Candidate search for a specified minimum direct gap among crystals that contain silicon

Among 10 crystals that contain silicon, a crystal with a minimum direct gap of 2.01 eV, within 0.09 eV, was sought. Candidates were calculated one after another using revTPSS in VASP. Before these calculations, the structures had been relaxed with PBE. Values of mean atomic mass, available in advance for all candidates, are listed here.

| candidate | mean atomic mass (u) |
|---|---|
| Si5Ge (P3m1) | 35.51 |
| Hf3Si3N8 (Pm) | 52.27 |
| SiSn (wurtzite) | 73.40 |
| Zr3Si3N8 (Pm) | 33.57 |
| SiGe (Cm) | 50.36 |
| SiGe5N8 (I-4) | 35.95 |
| Si9Ge5 (R3m) | 43.99 |
| La3Si2N3O4 (Immm) | 48.24 |
| Li2In2SiGe3O12 (P1) | 34.07 |
| Sc2Si2O7 (C2/m) | 23.46 |

Earlier results for crystals that contain silicon showed that those with a higher mean atomic mass mostly had a smaller minimum direct gap. This guided the choice of candidates.

The first candidate was La3Si2N3O4, with a minimum direct gap of 1.40 eV. The value was too low. The search moved to a lower mean atomic mass with Si9Ge5 (43.99 u), which gave 0.90 eV. Against the rule of thumb, the value for Si9Ge5 lay further from the target, so mean atomic mass was not all that counted. More candidates followed. Being too low, the value called for a crystal with a lower mean atomic mass. Zr3Si3N8, at 33.57 u, was chosen and gave 2.00 eV. This crystal was accepted as the one sought, which ended the search.